**Ga3AlN4 (Cm): adjusting the strain along [001] under uniaxial stress to obtain a set mean nearest-neighbour distance**

The question was at which strain along [001] under uniaxial stress Ga3AlN4 (Cm) would have a mean nearest-neighbour distance of 1.916 Å, to within 0.001 Å. Calculations with PET-OMAD-S in UPET 0.3.1 were used to answer it. Because runs were possible at -2.4, -1.2, 0, +1.2 and +2.4 % only, the search was restricted to this set of settings.

The first setting tried was 0 %, and the result was 1.920 Å. At this point the value was too high. From physics, stretching a crystal usually moves its atoms apart. Following this, -1.2 % was run next and gave 1.915 Å. As this was close enough to 1.916 Å, the search was finished. From an interpolation between the runs, exactly 1.916 Å would be reached at about -0.96 %.